## Finding the pressure that gives LiGa2Ir (Heusler) the wanted Fermi velocity

The question addressed here is at which pressure the Fermi velocity of LiGa2Ir (Heusler) reaches 8.616 ×10⁵ m/s, within 0.030 ×10⁵ m/s, and calculations with FLEUR MaX-R8.1 at the PBEsol level are used to answer it. In practice this question can only be addressed at 0, 3, 6, 9 and 12 GPa, since these are the only settings at which runs are possible.

The search begins at 0 GPa, where the result is 8.156 ×10⁵ m/s. A value that is too low at the very end of the range leaves only the settings on one side to be tried, and the search accordingly moved to 3 GPa, where the result was 8.332 ×10⁵ m/s. A linear estimate based on the two latest runs gives roughly 7.8 GPa, and the calculation at the closest available setting, 9 GPa, returns 8.605 ×10⁵ m/s. This lies within the tolerance, and the search ended there.